This section determines, by calculation with PET-MAD-S 1.6 in UPET 0.3.1, the pressure that gives CoPtW2 (Pmm2) a lattice parameter a of 2.6759 Å to within 0.0010 Å. At settings other than 0, 2, 4 and 8 GPa, no runs could be done.

The search begins at 0 GPa, where the result is 2.6995 Å. It is known that pressure usually shortens the lattice parameters. With the current value too high, the search therefore moves to 4 GPa, where the result is 2.6874 Å. A straight line through the last two runs reaches the target at about 7.8 GPa. The nearest available setting is 8 GPa, which gives 2.6758 Å. This result is close enough to the target of 2.6759 Å, so the search stops here, after three runs in total.